Tuning the volume per atom of Ta2NbCo9 (P4/mmm) through the strain along [110] under uniaxial stress

The question was which strain along [110] under uniaxial stress brings the volume per atom of Ta2NbCo9 (P4/mmm) to 11.975 Å³, give or take 0.009 Å³. I answered it with PBE runs in VASP. We can only run it at -1.5, -0.75, 0, +0.75 and +1.5 %.

At +1.5 %, the result was 12.068 Å³. The value so far is too high. We know that stretching a crystal usually gives it more volume. So I tried +0.75 % next. It gives 12.024 Å³.

Drawing a straight line through the last two points gives about -0.09 %. The closest I could run was 0 %, which gave 11.978 Å³. This lies within the tolerance of the target. The search took three runs.